**Step by step: reaching a chosen distance to the site's neighbours in WS2 (R3m) by changing the share of S replaced by Sb**

Using PBE+D3(BJ) in the unnamed code, we calculate the distance to the site's neighbours of WS2 (R3m) at several settings of the share of S replaced by Sb, looking for the one that gives 2.728 Å within 0.001 Å. Runs are available at 0, 4.17, 7.14 and 12.5 % and at no other settings.

The first run, at 7.14 %, gives 2.730 Å. We are above the target, so we need a second point to see the trend. At 12.5 % we get 2.749 Å. That was the wrong direction. Turning around, we try 4.17 % and get 2.727 Å. This result is close enough to the target, so the search stops after three runs.